Finding the share of Al replaced by Ga that gives AlIn3N4 (P3m1) a chosen density

The goal is the share of Al replaced by Ga at which AlIn3N4 (P3m1) has a density of 6.336 g/cm³, to within 0.020 g/cm³. Each run uses PET-OMat-S in UPET 0.3.1. Calculations can be done for 0, 33.3, 66.7 and 100 % and for no other setting.

We start at 33.3 % and get 6.198 g/cm³. The value is too low. One run cannot tell the direction. We try 100 % next and get 6.499 g/cm³. Assuming a straight line through the last two runs, the target falls at about 64 %. The nearest setting, 66.7 %, gives 6.349 g/cm³. That is within the tolerance, so no further run is needed. Total: three runs.